It is to be determined at which biaxial strain in the (0001) plane the in-plane stress of MnFe2Ni9 (P-3m1) reaches −4.7 GPa, within 0.5 GPa. This is answered by calculations with SevenNet-0 in SevenNet 0.13.0. Only the settings -1.5, -0.75, +0.75 and +1.5 % are available for runs.

A first calculation at +1.5 % yields 4.3 GPa. The value obtained so far is too high. Since more stretching needs more tensile stress, the next run is made with −0.75 %, which gives −2.2 GPa. A straight line through the last two runs reaches the target at about −1.62 %. The nearest available setting, −1.5 %, is used next and gives −4.8 GPa. With this result inside the tolerance, the search is complete after three runs.